This search goes through 15 crystals that contain magnesium looking for a formation energy of -1.39 eV/atom within 0.08 eV/atom. The formation energy of each candidate comes from a separate PBE calculation in VASP. From earlier calculations, the mean nearest-neighbour distance of every candidate is already known:

| candidate | structure | mean nearest-neighbour distance (Å) |
|---|---|---|
| Mg5HgO6 | C2/m | 2.101 |
| Mg3Cd3SeS5 | P31m | 2.509 |
| Mg2CdHgTe4 | Cm | 2.830 |
| BaMg2Sb2 | P-3m1 | 3.046 |
| MgZnCd6Se5S3 | Cm | 2.551 |
| MgCuPBr | Pmm2 | 2.393 |
| MgSiP2 | P3m1 | 2.287 |
| MgSO | R3 | 1.872 |
| Mg2ZnCdTe4 | Pm | 2.756 |
| Mg2ZrGeO6 | R3 | 1.979 |
| MgCuPCl | P4/mmm | 2.445 |
| MgMnSe2 | P-3m1 | 2.738 |
| MgZnCd2Te3Se | Pm | 2.674 |
| MgAl4 | R-3m | 2.870 |
| MgZnO2 | P4/mmm | 2.145 |

In earlier results for crystals that contain magnesium, the formation energy was mostly higher where the mean nearest-neighbour distance was larger. We use that to pick the next candidate.

To begin, we calculate MgZnCd2Te3Se and obtain -0.61 eV/atom. Above target. Going to a smaller mean nearest-neighbour distance, we calculate MgSiP2 (2.287 Å) and get -0.23 eV/atom. For MgSiP2, the value went the wrong way despite the rule of thumb. The mean nearest-neighbour distance does not tell the whole story. We need to come down, so we try MgSO, whose mean nearest-neighbour distance of 1.872 Å is smaller. The calculation gives -1.42 eV/atom. MgSO comes out at -1.42 eV/atom, close enough to -1.39 eV/atom. That completes the search in three runs.